## Which of the crystals that contain tin reaches the wanted band gap?

Which of 10 crystals that contain tin has a band gap of 1.0 eV, within 0.1 eV? We calculate the band gap one candidate at a time with SCAN+rVV10 in VASP 6.6.1.

Previous calculations supply the formation energy for all candidates. We list them here.

```
candidate	structure	formation energy (eV/atom)
Mg2GeSnAs4	I-4	-0.3290
CdSnAs2	I-42d	-0.1191
PdSnS	Pca2_1	-0.6155
CdAg2SnTe4	I-42m	-0.1736
Si2SnO6	C2	-2.5560
CsSnBr3	Pnma	-1.5069
CoSn2	I4/mcm	0.0390
Sn4TeS7	P3m1	-0.4305
LaTaSn2O6	Fm-3m	-2.2544
ZrSn3Se8	P-3m1	-0.5977
```

Earlier results for crystals that contain tin suggest a rule of thumb. If the formation energy is higher, the band gap is mostly smaller, and this steers the search. First comes CsSnBr3, with a result of 2.7 eV. Too high, so we pick Sn4TeS7, with a higher formation energy of -0.4305 eV/atom, and get 1.0 eV. This crystal matches the target of 1.0 eV, and the search ends.